The goal is the biaxial strain in the (100) plane that brings the minimum direct gap of TaVMoO8 (Cm) to 1.645 eV, with a tolerance of 0.010 eV. The runs use WC in SIESTA. The crystal structures come from a prior relaxation with r2SCAN. Only the settings -4.5, -3, -1.5 and 0 % are available for runs.

The first run, at 0 %, gives 1.440 eV. The opening run at the extreme setting falls short of the target. This leaves settings on one side only, and -1.5 % comes next, with a result of 1.512 eV. A linear estimate from the last two runs puts the target near -4.3 %. We run at -4.5 %, the closest available setting, and obtain 1.701 eV. The last two runs, joined by a straight line, point to roughly -3.6 %. At -3 %, the nearest available setting, the result is 1.641 eV. The result matches the target of 1.645 eV within the tolerance, and the search stops after four runs.